Finding the strain along [11-20] under uniaxial stress that gives CrCl3 (R-3) the wanted mean nearest-neighbour distance

Goal: a mean nearest-neighbour distance of 2.3642 Å for CrCl3 (R-3), within 0.0004 Å, by tuning the strain along [11-20] under uniaxial stress. Calculations: rVV10 in the unnamed plane-wave code. Runs are possible at -2.25, -1.5, -0.75 and 0 % and at no other setting.

Starting at 0 %, I get 2.3667 Å. The current value is too high, and stretching a crystal usually moves its atoms apart. That points me to −0.75 %, which came out at 2.3641 Å. This is within tolerance, so the search ends after two runs. For exactly 2.3642 Å, interpolation between runs gives a setting of about −0.721 %.